Finding the biaxial strain in the (10-10) plane that gives SiGe (P-6m2) the wanted band gap

Here's the question: at which biaxial strain in the (10-10) plane does the band gap of SiGe (P-6m2) reach 0.28 eV, to within 0.01 eV? We answer it with PBE calculations in VASP 6.6.1. Before guessing, remember that the setting can only be -1.5, -1, -0.5 and 0 %, because those are the runs we are able to do.

First we try -1.5 %, which gives 0.22 eV.

Look at where we started: an end of the range, and the value was already too low. Only one direction is left, so we go to -0.5 %, which gives 0.31 eV.

Put a straight line through the last two results and it crosses the target around -0.83 %. The closest setting on offer is -1 %, which gives 0.28 eV.

So we are within the tolerance of the target and can stop here.